**Search over biaxial strain in the (0001) plane for a target mean nearest-neighbour distance of B2SbN (P3m1)**

Target: a mean nearest-neighbour distance of 1.804 Å (tolerance 0.001 Å) for B2SbN (P3m1), to be reached by adjusting the biaxial strain in the (0001) plane. Method r2SCAN, code unnamed. The choice of setting is restricted to -1, 0, +1 and +2 %.

Starting at 0 % gives 1.791 Å. The current value is too low. Since stretching a crystal usually moves its atoms apart, the next run uses +2 %, which gives 1.804 Å. This is within the tolerance, and the search ends after two runs.